For Li3BiS3 (R3c), the pressure giving a lattice parameter c of 7.54 Å (within 0.05 Å) is determined by PBEsol calculations in GPAW 26.7.0. The available settings are limited to 0, 5, 10, 15 and 20 GPa.

We start at 0 GPa and obtain 8.05 Å.

The current value is too high, and pressure usually shortens the lattice parameters. The search therefore moves to 10 GPa, which yields 7.28 Å.

A linear estimate from the last two runs gives about 6.6 GPa. The closest setting available is 5 GPa, which yields 7.53 Å.

This is within tolerance of the target, 7.54 Å, and the search ends after three runs.